### Strain along [0001] under uniaxial stress and the mean nearest-neighbour distance of Ge3Sn (P3m1)

Calculations with GFN1-xTB in tblite were used to find at which strain along [0001] under uniaxial stress the mean nearest-neighbour distance of Ge3Sn (P3m1) came to 2.547 Å, within 0.001 Å. The settings open to the runs were limited to -0.5, 0, +0.5 and +1 %.

The search began at 0 %, which gave 2.543 Å. The last value was too low. The next setting, +0.5 %, was taken from the side indicated by the fact that stretching a crystal usually moves its atoms apart, and the run gave 2.547 Å. The result matched the target of 2.547 Å within the tolerance, and no further runs were made.